## Finding the biaxial strain in the (111) plane that gives SrSi2 (P4_132) a target maximum zone-centre phonon frequency without LO shift

At which biaxial strain in the (111) plane does the maximum zone-centre phonon frequency without LO shift of SrSi2 (P4_132) come to 431.82 cm⁻¹, within 4.00 cm⁻¹? To answer this, PBEsol calculations are run in GPAW 26.7.0 at several settings. Calculations are possible at -4.5, -3, -1.5 and 0 %. Settings in between these values are not covered.

The first run, at -3 %, gives 458.27 cm⁻¹. The value is too high. Since one run alone does not tell which direction lowers it, a second run follows at 0 %, giving 420.26 cm⁻¹. A linear estimate from the last two results places the target near -0.9 %. The next run is therefore at -1.5 %, the closest setting available, and it gives 439.73 cm⁻¹. The search ends without a setting inside the tolerance. Between -1.5 % and 0 %, two adjacent settings, the result passes through 431.82 cm⁻¹, yet neither run is close enough. The nearer one is -1.5 %, giving 439.73 cm⁻¹, and a linear estimate puts the target at roughly -0.9 %.